Which pressure gives CaVO3 (cubic perovskite) a lattice parameter a of 3.7919 Å, to a tolerance of 0.0040 Å? Runs with PBE in GPAW 26.7.0 settle the question. Runs can be performed only at 0, 3, 6, 9 and 12 GPa.

A first run at 0 GPa gives 3.8124 Å.

The search has so far produced a value that is too high. Because pressure usually shortens the lattice parameters, it proceeds to 3 GPa, where the result is 3.7925 Å.

That result lies within the tolerance, and the search is complete.